Identifying a crystal of suitable bulk modulus among crystals that contain niobium

Among 12 crystals that contain niobium, the aim is to find one whose bulk modulus equals 183 GPa to within 5 GPa. Candidates are calculated one after another with PET-MAD-S 1.6 in UPET. The table below lists the formation energy of every candidate, taken from earlier calculations.

```
candidate  structure  formation energy (eV/atom)
Nb2BP       P6_3/mmc                       −0.97
TaNb2Ge6        C222                       −0.28
TaNbVC3        P-3m1                       −0.66
Nb2W3           C2/m                       −0.04
TaNb2Ru9      P4/mmm                       −0.16
Nb4CN3          Cmmm                       −1.08
NbMo            Cmme                       −0.04
Nb4CN3          Pmm2                       −1.18
TaNb3C4         Pmm2                       −0.60
NbAl5          P-3m1                       −0.03
Nb5MoB3C3       P3m1                       −0.54
Ta2Nb3N5        R-3m                       −1.08
```

Within crystals that contain niobium, earlier results link a higher formation energy to a smaller value of bulk modulus in most cases. The candidates are chosen accordingly.

First, TaNb3C4 is calculated, giving a bulk modulus of 258 GPa. To bring the value down, the next candidate is Nb2W3, with a higher formation energy of −0.04 eV/atom. Its result is 183 GPa. This crystal matches the target 183 GPa, so the search stops here after two runs.